We search for the biaxial strain in the (0001) plane that gives ZnSnO3 (R32) a band gap of 0.844 eV within 0.006 eV. The band gap is calculated with LDA in CP2K 2026.2. The crystal structures had been relaxed beforehand with a different method, PBE. Only the settings -3.6, -2.4, -1.2 and 0 % are available for calculation.

The search starts at -3.6 %, which gives 0.911 eV. A value that is too high at the end of the range leaves only one direction open. This was the case for the first run. The next run used -2.4 %. The calculation gave 0.884 eV. A larger step in the same direction is needed. The run at -1.2 % gives 0.842 eV. The target is met within the tolerance. The search ends with this run. Interpolating between the runs, the exact target of 0.844 eV lies at about -1.26 %.